Finding a crystal with a chosen density among crystals of the Cu3Au type that contain selenium

We want a crystal with a density of 6.407 g/cm³, give or take 0.200 g/cm³, from a set of 11 crystals of the Cu3Au type that contain selenium. Each candidate gets its own PBE calculation in VASP.

For guidance, here is the known mean atomic mass of each candidate.

```
candidate  mean atomic mass (u)
BSe3                         62
SiSe3                        66
GeSe3                        77
Ti3Se                        56
Pb3Se                       175
SbSe3                        90
BiSe3                       111
NiSe3                        74
PbSe3                       111
Ru3Se                        96
Ga3Se                        72
```

The choice is guided by earlier results for crystals of the Cu3Au type that contain selenium. There, crystals with a higher mean atomic mass mostly had a higher density. The first candidate is Pb3Se. Its density comes out at 9.806 g/cm³. Since the result is too high, we turn to BiSe3, which has a lower mean atomic mass (111 u). It gives 7.847 g/cm³. The result is too high. We move to SbSe3, whose mean atomic mass is lower at 90 u, and get 6.680 g/cm³. Drawing a straight line through the last two results, the target should lie near a mean atomic mass of 85 u. The closest remaining candidate is GeSe3 (77 u), which gave 6.119 g/cm³. The search stops here without a match. Going by the results so far and the rule behind the search, the crystal we want should have a mean atomic mass between 77 u and 90 u, but none of the untried candidates falls in that range. The closest result was for SbSe3, at 6.680 g/cm³.